The task is to pick out, from 15 crystals that contain lanthanum, a crystal whose bulk modulus is 129 GPa within 2 GPa. Each candidate is calculated in turn with PBEsol, using SIESTA 5.4.2.

The table below lists the formation energy for each candidate, taken from earlier calculations.

```
candidate           formation energy (eV/atom)
LaMg3 (Fm-3m)                          -0.1272
La4Se3S (Pm-3m)                        -2.1033
LaBi3 (Cu3Au type)                     -0.5832
LaPb3 (Cu3Au type)                     -0.4638
La3Pb (Cu3Au type)                     -0.4076
LaTl3 (Cu3Au type)                     -0.3749
Sr2LaTaO6 (R-3)                        -3.2909
LaGa3 (Cu3Au type)                     -0.5000
La3InC (Pm-3m)                         -0.3162
La2Hg (I4/mmm)                         -0.3953
LaCN2F (Cmcm)                          -1.8287
LaAl2Ni (Cmmm)                         -0.4887
La4SeS3 (Pm-3m)                        -2.2244
La3InB (Pm-3m)                         -0.1494
LaIn3 (Cu3Au type)                     -0.5095
```

For crystals that contain lanthanum, earlier results suggest that the formation energy and the bulk modulus mostly move in opposite directions: a higher formation energy tends to mean a lower bulk modulus. I chose the candidates with this in mind.

The first candidate was LaCN2F, with a bulk modulus of 109 GPa. Too low, so the search moved to a lower formation energy. The next candidate, La4SeS3 with -2.2244 eV/atom, gave 85 GPa. Against the rule of thumb, La4SeS3 took the result further from the target. So the formation energy is only part of the picture, and the search continues. Since the result is below the target, I moved to a lower formation energy and took Sr2LaTaO6 (-3.2909 eV/atom), which gave 129 GPa. Since that is close enough to 129 GPa, this crystal is the one the search was meant to find, and the search ends after three runs.